Using VASP at the PBEsol level, we search for the thickness of a film with (11-20) faces at which the mean nearest-neighbour distance of MgZnTe2 (P3m1) equals 2.6073 Å within 0.0020 Å. Runs could be performed exclusively at 4.4, 6.6, 8.8 and 11 Å, and no intermediate settings were considered.

We begin at 8.8 Å, which gives 2.6349 Å. This value is too high, and since a single run does not indicate the direction of change, a second run is made at 6.6 Å. It gives 2.6330 Å. The direction was right but the step too small. A run at 4.4 Å, further along, gives 2.6063 Å. With this result inside the tolerance, the search is complete after three runs in total.